The goal is a mean nearest-neighbour distance of 2.398 Å for CdGeP2 (I-42d), within 0.001 Å, by adjusting the biaxial strain in the (001) plane. The runs below were done with HSE06 in the unnamed code. Of all the settings one might want, only -1, -0.5, 0, +0.5 and +1 % can actually be computed.

A first run at -0.5 % comes out at 2.391 Å. Here it helps to recall that stretching a crystal usually moves its atoms apart. The value is currently too low, so the next run uses 0 % and gives 2.394 Å. A straight line through the last two runs reaches the target at about +0.67 %. The nearest available setting is +0.5 %, which gives 2.398 Å. That counts as a match for the target, and the search is finished after three runs.